Our goal is an elastic constant C11 of 146.8 GPa, within 3.0 GPa, and the candidates are 12 crystals of space group I-4m2 that contain phosphorus. Each is calculated separately with MACE-MPA-0 using MACE. The table below lists, for each candidate, the mean nearest-neighbour distance obtained in earlier calculations.

| candidate | mean nearest-neighbour distance (Å) |
|---|---|
| CaNiAuP2 | 2.5180 |
| Al4GaAs3P2 | 2.4312 |
| Ga5AsP2N2 | 2.1900 |
| Al3Ga4As6P | 2.4594 |
| Al3As2P | 2.4319 |
| Al3AsP2 | 2.3967 |
| Ga3Sb2P | 2.5470 |
| CaLiNiP2 | 2.4735 |
| In3AsP2 | 2.6053 |
| LuCoCuP2 | 2.4058 |
| GaIn2AsP2 | 2.5216 |
| AlIn2P3 | 2.4928 |

In earlier results for crystals of space group I-4m2 that contain phosphorus, a larger mean nearest-neighbour distance has mostly been accompanied by a lower elastic constant C11. We use this trend to decide which of the candidates to examine. Our first calculation is for In3AsP2, and it returns an elastic constant C11 of 105.0 GPa. That result is too low, so a crystal with a smaller mean nearest-neighbour distance comes next: AlIn2P3, whose mean nearest-neighbour distance is 2.4928 Å. It gives 136.0 GPa. The linear estimate based on the two most recent results is a mean nearest-neighbour distance of about 2.4536 Å. Al3Ga4As6P comes closest among the remaining crystals, at 2.4594 Å, and gives 132.8 GPa. The result for Al3Ga4As6P moved away from the target, against the rule of thumb, so the mean nearest-neighbour distance is clearly not all that counts. The search continues nonetheless. Because the last value is too low, the next candidate should have a smaller mean nearest-neighbour distance. Al3As2P, at 2.4319 Å, is chosen and yields 148.0 GPa. This crystal is therefore the one the search was looking for.